### A search among crystals with the cubic Laves structure for a prescribed maximum zone-centre phonon frequency without LO shift

The target is a maximum zone-centre phonon frequency without LO shift of 459.40 cm⁻¹ ± 8.00 cm⁻¹. Among 15 crystals with the cubic Laves structure, candidates are calculated one by one using PBEsol (unnamed code).

Earlier calculations give the bulk modulus of each candidate:

```
candidate  bulk modulus (GPa)
ZrCo2                     208
TiZn2                     121
V2W                       251
V2Mo                      229
ScFe2                     156
MgRu2                     180
HfV2                      156
ThPt2                     194
ScNi2                     159
NbCo2                     261
MgAg2                      85
HfZn2                     125
Co2Mo                     271
NaNi2                      99
ZrV2                      151
```

Candidates are ordered using a trend found earlier for crystals with the cubic Laves structure, in which a higher bulk modulus mostly goes with a higher maximum zone-centre phonon frequency without LO shift.

Starting with V2Mo, the maximum zone-centre phonon frequency without LO shift is 447.36 cm⁻¹. The result is too low. Next is a crystal with a higher bulk modulus: V2W, with 251 GPa. It gives 458.77 cm⁻¹. This is the crystal that was sought, and the search ends.